## Dependence of the mean nearest-neighbour distance of BN (P6_3/mmc) on strain along [1-100] under uniaxial stress

Calculations with LDA in CP2K 2026.2 were used to establish at which strain along [1-100] under uniaxial stress the mean nearest-neighbour distance of BN (P6_3/mmc) comes to 1.4141 Å, with a tolerance of 0.0010 Å. Runs can be carried out at -2.4, -1.6, -0.8 and 0 % and at no other settings.

The first run, at -0.8 %, gave 1.4291 Å. As the result is too high and stretching a crystal usually moves its atoms apart, the search was moved accordingly. With -1.6 %, 1.4213 Å was obtained. Joining the last two results by a straight line puts the target at roughly -2.34 %. At -2.4 %, the nearest available setting, the result was 1.4135 Å. This is within the tolerance of the target, and the search was ended after three runs.